This page tracks a search among 10 crystals that contain aluminium. The goal is a band gap of 2.35 eV, give or take 0.10 eV. Candidates are calculated one by one with PBE0@PBE in GPAW 26.7.0. Before these calculations, all structures had been relaxed with PBEsol.

The table below gives the known mean atomic mass of each candidate.

| candidate | structure | mean atomic mass (u) |
|---|---|---|
| Al4BSb2As3 | Imm2 | 59 |
| GaAlN2 | P-4m2 | 31 |
| AlInO3 | R-3c | 38 |
| AlInAsP | Pmm2 | 62 |
| AlIn3O6 | Cm | 47 |
| Y2AlN3 | P6_3mc | 41 |
| GaAlN2 | Pmc2_1 | 31 |
| AlGaIn3As5 | Cm | 82 |
| AlGaPbO4 | Cc | 53 |
| AlGa2N3 | Cm | 35 |

We pick candidates using earlier results for crystals that contain aluminium. In that group, a higher mean atomic mass mostly means a smaller band gap.

We start with AlIn3O6. The result is 3.33 eV.

The result is above the target. The next candidate should have a higher mean atomic mass. We take AlInAsP, whose mean atomic mass is 62 u, and get 2.41 eV.

This crystal meets the target of 2.35 eV within the tolerance. We stop here, after two runs.